The task was to identify, among 11 crystals that contain zirconium, a crystal with a formation energy of −2.7103 eV/atom ± 0.1000 eV/atom. I calculated candidates one by one using LDA in VASP 6.6.1. I list the candidates with their mean atomic mass, which was available before the search.

| candidate | mean atomic mass (u) |
|---|---|
| ZrSiGe2 (Amm2) | 66.1 |
| Zr3NbO8 (Pmm2) | 41.2 |
| ZrSiGe2O8 (Immm) | 32.7 |
| Zr2Nb3N5 (R-3m) | 53.1 |
| Sr2ZrHfS4O2 (C2/m) | 60.5 |
| ZrVSiGe (Pmm2) | 60.7 |
| ZrMoSiN (R3m) | 57.3 |
| ZrZn6W (P4/mmm) | 83.4 |
| ZrHfTeSO2 (P2_1) | 76.9 |
| ZrCrN2 (R-3m) | 42.8 |
| Ce2ZrS6 (P-3m1) | 62.6 |

Earlier results for crystals that contain zirconium show that those with a higher mean atomic mass mostly have a higher formation energy. I use this to guide the choice.

My first calculation was for ZrMoSiN. It gave −0.8116 eV/atom.

The result is above the target. Next came ZrSiGe2O8, with a lower mean atomic mass of 32.7 u, which gave −2.6591 eV/atom.

That matches the target of −2.7103 eV/atom within the tolerance, so this is the crystal I was after.